**The biaxial strain in the (0001) plane at which PdPt4 (R-3m) reaches the wanted volume per atom**

For PdPt4 (R-3m), we want a volume per atom of 14.84 Å³ (within 0.02 Å³) and ask which biaxial strain in the (0001) plane gives it. Calculations with EAM in LAMMPS 22 Jul 2025 were used to find out. Our choice was restricted to the settings we could actually run, which were -0.8, 0, +0.8 and +1.6 %.

At 0 %, the result is 14.94 Å³.

So far the value is too high. We know that stretching a crystal usually gives it more volume, so the next step was -0.8 %, which gave 14.85 Å³. This meets the target of 14.84 Å³ within the tolerance, which ends the search.